Target: a minimum direct gap of 2.62 eV for ZnS (P6_3mc), give or take 0.02 eV. The setting to find is the thickness of a film with (11-20) faces. Calculations are done with PBE in GPAW. The available settings are 3.8, 5.8, 7.7 and 9.6 Å. There are no runs at any other setting.

The first run is at 3.8 Å and gives 2.98 eV. Too high at an extreme setting means the search can only move one way. The next run uses 7.7 Å and returns 2.57 eV.

The results at 3.8 Å and 7.7 Å bracket the target. We try 5.8 Å, which lies between them: 2.62 eV. That is close enough to 2.62 eV, within the tolerance, so the search ends after three runs.

All runs so far, in the sequence in which they were made, are collected below.

| thickness (Å) | minimum direct gap (eV) |
|---|---|
| 3.8 | 2.98 |
| 7.7 | 2.57 |
| 5.8 | 2.62 |